# Tuning the minimum optical phonon frequency of LiAlO2 (R-3m) by varying the strain along [0001] under uniaxial stress

The task is to find the strain along [0001] under uniaxial stress at which LiAlO2 (R-3m) has a minimum optical phonon frequency of 245 cm⁻¹, within 1 cm⁻¹. The calculations are carried out with PBEsol in VASP 6.6.1. Calculations are possible at -0.5, 0, +0.5 and +1 %, but not at any setting in between.

Starting at 0 %, we obtain 257 cm⁻¹. This is too high. With only one run it is not clear which way to go, so a second run is made at +1 %. It gives 245 cm⁻¹. That is within the tolerance, so the search finishes after two runs.